Question: at which biaxial strain in the (010) plane does the minimum direct gap of AlH3 (Pnnm) reach 3.414 eV, within 0.020 eV? I answer it with PBE calculations in SIESTA. Before these calculations I had relaxed all crystal structures with PBEsol. Runs are possible at -4.5, -3, -1.5 and 0 % only, so I have to work with those points.

At 0 % the first run gives 3.364 eV. With the first run at an end of the range and its value too low, only settings on one side remain. I tried −3 % and got 3.602 eV. The results at −3 % and 0 % bracket the target. I try −1.5 %, in between, and get 3.484 eV. Search finished with no setting inside the tolerance. −1.5 % and 0 % sit next to each other and their results enclose 3.414 eV. The better of the two is 0 %, giving 3.364 eV. A straight line through both results crosses 3.414 eV at about −0.6 %.